This section records a search for the share of Zn replaced by Cd at which the Debye temperature of MgZnSeS (P3m1) equals 251.1 K to within 4.0 K. All runs used PBEsol in the unnamed plane-wave code. Calculations are possible at 0, 33.3, 66.7 and 100 % only, and at no other setting.

The first run, at 66.7 %, gives 243.5 K. This is below the target. To learn which way to go, I made a second run at 100 % and obtained 225.6 K. The last step went the wrong way, so I ran 0 %, on the other side. It gives 281.1 K. The target lies between the results at 0 % and 66.7 %, so I ran 33.3 %, which lies between them. It gives 262.1 K. Between the adjacent settings 33.3 % and 66.7 %, the results bracket 251.1 K, but both miss it by more than the tolerance. The closest is 66.7 %, which gives 243.5 K. Interpolating linearly, I would expect 251.1 K at about 53 %.